Finding the strain along [010] under uniaxial stress that gives MgCd2SnO4 (Amm2) a chosen minimum direct gap

We vary the strain along [010] under uniaxial stress for MgCd2SnO4 (Amm2). The goal is a minimum direct gap of 0.54 eV, within 0.01 eV. The calculations use optB86b-vdW in VASP. The structures used here come from an earlier relaxation with r2SCAN+D3(BJ). The calculations can be done only at -2, -1, 0, +1 and +2 %.

The first run is at -1 %. It gives 0.58 eV. The result is above the target. We do not yet know the direction. A second run at -2 % gives 0.54 eV. This value is close enough to the target. No further runs are needed.